### Determination of the pressure that sets the minimum direct gap of NaI (rock salt)

This search looks for the pressure that gives NaI (rock salt) a minimum direct gap of 5.647 eV, allowing 0.020 eV. All runs are done in ABINIT with G0W0@PBE. The geometries had been relaxed with r2SCAN before the present calculations. The settings at which a run can be performed are 0, 1, 2, 3 and 4 GPa, and no intermediate values are available.

Starting point: 0 GPa, with a result of 5.603 eV.

The first run used the outermost setting and gave a value that is too low. Only settings on one side remain, so the next run uses 1 GPa. It gives 5.727 eV. Between 0 GPa and 1 GPa there is no further setting, and the target of 5.647 eV lies between their two results. Neither result is within the tolerance. The best available result is 5.603 eV for 0 GPa. A straight line through both results crosses 5.647 eV at about 0.4 GPa.